**Selection among crystals of space group Pmmm by formation energy**

Among 15 crystals of space group Pmmm we look for a crystal whose formation energy is −2.53 eV/atom to within 0.10 eV/atom. Each candidate is calculated separately with PBE, using Quantum ESPRESSO 7.5. Earlier calculations give the following values of mean nearest-neighbour distance for the candidates.

```json
[
  {"candidate": "MnFe2Ni", "mean nearest-neighbour distance (Å)": 2.4753},
  {"candidate": "NiPdPt2", "mean nearest-neighbour distance (Å)": 2.6858},
  {"candidate": "TaNb3O8", "mean nearest-neighbour distance (Å)": 2.0272},
  {"candidate": "CuPt3", "mean nearest-neighbour distance (Å)": 2.7088},
  {"candidate": "W3SO12", "mean nearest-neighbour distance (Å)": 1.8004},
  {"candidate": "KNaTaNbO6", "mean nearest-neighbour distance (Å)": 2.1650},
  {"candidate": "Mn2ZnAl4Ni", "mean nearest-neighbour distance (Å)": 2.5916},
  {"candidate": "MnCoNi5Pt", "mean nearest-neighbour distance (Å)": 2.5301},
  {"candidate": "CdCoO2", "mean nearest-neighbour distance (Å)": 2.2577},
  {"candidate": "InCuAu2", "mean nearest-neighbour distance (Å)": 2.8746},
  {"candidate": "Ta2Ni3Ru3", "mean nearest-neighbour distance (Å)": 2.6444},
  {"candidate": "TiAlCoNi", "mean nearest-neighbour distance (Å)": 2.5120},
  {"candidate": "Na3InO2", "mean nearest-neighbour distance (Å)": 2.2868},
  {"candidate": "Ti4Al7Co", "mean nearest-neighbour distance (Å)": 2.7196},
  {"candidate": "BaSrHfTiO6", "mean nearest-neighbour distance (Å)": 2.1799}
]
```

Earlier results for crystals of space group Pmmm show that those with a larger mean nearest-neighbour distance mostly have a higher formation energy. This guides the choice of candidates. The search begins with CuPt3, and the result is −0.06 eV/atom. The value is too high. Moving to a smaller mean nearest-neighbour distance, we calculate TaNb3O8, whose mean nearest-neighbour distance is 2.0272 Å, and obtain −2.52 eV/atom. Since this value is within the tolerance of the target, the crystal is the one sought, found after two runs.